**Selecting among crystals of two elements a crystal with a chosen linear thermal expansion coefficient at 300 K**

We wish to identify which of 9 crystals of two elements comes within 0.30 ×10⁻⁶/K of a linear thermal expansion coefficient at 300 K of 20.98 ×10⁻⁶/K. Each candidate is calculated separately in Quantum ESPRESSO 7.5 with PBEsol.

The table below lists the Debye temperature of each candidate, as known from earlier calculations.

| candidate | structure | elastic Debye temperature (K) |
|---|---|---|
| BeTe | zinc blende | 333.08 |
| TiBe | CsCl type | 644.46 |
| Si3C5 | P-43m | 1280.71 |
| TiS | NiAs type | 644.93 |
| BeO | wurtzite | 1237.09 |
| AuPd | P4/mmm | 241.65 |
| BaSe3 | P-42_1m | 220.83 |
| PtAs2 | Pa-3 | 371.35 |
| MgO | zinc blende | 589.50 |

Within crystals of two elements, earlier results show that the linear thermal expansion coefficient at 300 K is mostly smaller when the Debye temperature is higher. This observation guides the choice that follows.

1. To begin with, we calculate TiBe and find a linear thermal expansion coefficient at 300 K of 7.39 ×10⁻⁶/K.
2. This is too low, so we next choose a crystal with a lower Debye temperature: BaSe3, whose Debye temperature is 220.83 K. It gives 20.95 ×10⁻⁶/K.

This crystal therefore meets the target of 20.98 ×10⁻⁶/K, and the search is complete. It took two runs.